Among 16 crystals of three elements, one with a density of 7.842 g/cm³, within 0.300 g/cm³, is wanted. The calculations are done with PET-OMAD-S in UPET 0.3.1, candidate by candidate.

Before the search begins, the mean atomic mass is known for every candidate. The table lists these values.

```
candidate     structure  mean atomic mass (u)
In6AsP5              R3                 76.56
CdPbSe2            P3m1                119.39
Nb2MoB6            R-3m                 38.51
ReTeS             F-43m                115.29
HfTi3Ge2           I4mm                 77.89
Ba2Nb2O7           C2/m                 52.04
MgInNi2         Heusler                 64.13
Al7InN8              Cm                 25.98
WSnO5              Amm2                 54.65
CaAuBi     half-Heusler                148.68
V2Ru3Ge2            R3m                 78.62
Hf3TiN4          P4/mmm                 79.92
LiH2N              Fddd                  5.74
Al2GaAs3             Cc                 58.08
SiGe2Sn            P3m1                 73.01
TaNbAg2          P4/mmm                122.40
```

In earlier results for crystals of three elements, the mean atomic mass and the density mostly rise together, so a higher mean atomic mass points to a higher density. This guides the choice.

We begin with Hf3TiN4. Its density comes out as 12.144 g/cm³. That is too high. Moving to a lower mean atomic mass, we take Al7InN8, whose mean atomic mass is 25.98 u. Its result is 3.905 g/cm³. From a linear estimate, a mean atomic mass of about 51.76 u should hit the target. Of the remaining crystals, Ba2Nb2O7 is closest at 52.04 u, and its result is 4.298 g/cm³. The value lies below the target. We therefore choose a crystal with a higher mean atomic mass, namely V2Ru3Ge2 (78.62 u), which gives 9.174 g/cm³. Drawing a straight line through the previous two points, the target should be near a mean atomic mass of 71.36 u. The nearest remaining candidate is SiGe2Sn, at 73.01 u, which gives 4.904 g/cm³. The value falls short of the target, so we go to a higher mean atomic mass. For HfTi3Ge2 (mean atomic mass 77.89 u), the result is 7.814 g/cm³. This result meets the tolerance, so this crystal is the one we wanted.